**Dependence of the density of ZnSe (zinc blende) on pressure**

For ZnSe (zinc blende), the pressure is sought at which the density equals 5.60 g/cm³, with a tolerance of 0.01 g/cm³. The values are obtained from calculations with PET-OMAD-S in UPET. Calculations can be performed only at the following settings: 0, 1, 2 and 3 GPa.

An initial calculation at 0 GPa yields 5.36 g/cm³.

It is known that pressure raises the density. As the value at this stage is too low, the search proceeds to 2 GPa, which gives 5.52 g/cm³.

Drawing a straight line through the two most recent runs gives an estimate of about 3.0 GPa. Of the available settings, 3 GPa lies nearest, and the run there gives 5.60 g/cm³.

With this result the target of 5.60 g/cm³ is met within the tolerance, and the search is complete.